### Tuning the volume per atom of ScPb2SbO6 (P4/mmm) by biaxial strain in the (100) plane

The task is to locate the biaxial strain in the (100) plane for which the volume per atom of ScPb2SbO6 (P4/mmm) equals 14.46 Å³, with a tolerance of 0.03 Å³. All runs use MACE-MPA-0 in MACE 0.3.16. Runs can be carried out at 0, +1.2, +2.4 and +3.6 %, and at no other settings.

At +2.4 %, the initial calculation yields 14.25 Å³. Given that stretching a crystal usually gives it more volume, and that the present value is too low, the setting +3.6 % follows. Its result is 14.47 Å³. With this value inside the tolerance, no further runs are needed. By interpolation between the runs, the value of exactly 14.46 Å³ corresponds to about +3.55 %.